Using PBEsol in Quantum ESPRESSO 7.5, we searched for the biaxial strain in its plane giving a mean nearest-neighbour distance of 2.662 Å for Sc2GeTe2S2 (single layer), to within 0.001 Å. The available runs covered -1, 0, +1 and +2 % and no other settings.

The first run, at 0 %, gave 2.643 Å. Because stretching a crystal usually moves its atoms apart, and the value so far was too low, we moved to +1 %. It gave 2.652 Å. A straight line through the last two runs reached the target at about +2.1 %. The nearest available setting was +2 %, which gave 2.662 Å. This was within the tolerance, and the search ended after three runs.